We seek the biaxial strain in its plane at which As2Te3 (single layer) attains a band gap of 0.48 eV, within 0.01 eV, using PBE calculations in GPAW. Calculations are, however, available only at 0, +1.2, +2.4 and +4.8 %, so the answer must be drawn from these settings alone.

The first run, at 0 %, gives 0.58 eV. At the extreme setting tried first, the value came out too high. This leaves only the settings on one side of it, and of these +1.2 % is the next to be tried, yielding 0.53 eV. Taking the last two results to lie on a straight line gives an estimate of about +2.4 %, and the run is made at the nearest available setting, +2.4 %. It gives 0.48 eV. This agrees with the target of 0.48 eV to within the tolerance, and the search ends after three runs.